# Picking one of the crystals that contain cadmium by its minimum optical phonon frequency

We have 9 crystals that contain cadmium. We want one with a minimum optical phonon frequency of 64.53 cm⁻¹, give or take 2.00 cm⁻¹. Each candidate is calculated separately with r2SCAN+D4 in the unnamed plane-wave code. Here is the mean nearest-neighbour distance of each candidate. We know these from earlier calculations.

| candidate | structure | mean nearest-neighbour distance (Å) |
|---|---|---|
| MgZnCd2S4 | Pm | 2.4108 |
| Cd2SeS | P4/mmm | 2.7719 |
| Mg3Zn2CdSe3S3 | P31m | 2.4152 |
| SrZnCdAs2 | P3m1 | 2.7367 |
| CdS | wurtzite | 2.5346 |
| In2CdO4 | spinel | 2.1834 |
| CdHgS2 | R3m | 2.5419 |
| RbCdF3 | cubic perovskite | 2.3855 |
| CdF2 | fluorite | 2.3278 |

Earlier results give us a hint for crystals that contain cadmium. Those with a larger mean nearest-neighbour distance mostly have a lower minimum optical phonon frequency. We let this guide the choice. The first candidate is Cd2SeS. Its minimum optical phonon frequency comes out at 43.94 cm⁻¹. We fell short. So we pick SrZnCdAs2, which has a smaller mean nearest-neighbour distance of 2.7367 Å. The result is 62.94 cm⁻¹. That result falls inside the tolerance. The search ends here with this crystal, after two runs.